In this exercise, the biaxial strain in the (001) plane is varied until the volume per atom of TaNb2VN4 (Pmm2) equals 10.033 Å³ within 0.020 Å³. The values are calculated with PET-OMAD-S+D3(BJ) using UPET 0.3.1. The search is restricted to the settings at which runs can be performed, namely 0, +1, +2 and +3 %.

Starting at 0 %, we obtain 9.902 Å³. As the value found so far is too low and stretching a crystal usually gives it more volume, the search continues with +1 %. The result at this setting is 10.040 Å³. This lies within the tolerance of the target, and the search ends here after two runs. If the value is taken to vary linearly between the runs, the target of 10.033 Å³ itself corresponds to about +0.95 %.